Search over biaxial strain in the (001) plane for a target mean nearest-neighbour distance in Zr3Hf2O10 (I4/mmm)

Sought here is the biaxial strain in the (001) plane at which Zr3Hf2O10 (I4/mmm) attains a mean nearest-neighbour distance of 2.21 Å, within 0.01 Å, as calculated with MACE-MPA-0 in MACE. At present, runs can be set up at 0, +1.2, +2.4 and +3.6 % only.

The search begins at +2.4 %, which gives 2.24 Å. It is known that stretching a crystal usually moves its atoms apart. As the current value is too high, the next setting is +1.2 %, and it gives 2.23 Å. Since the last step did not go far enough, 0 % is tried next, giving 2.21 Å. That is close enough to 2.21 Å, so the search stops after three runs.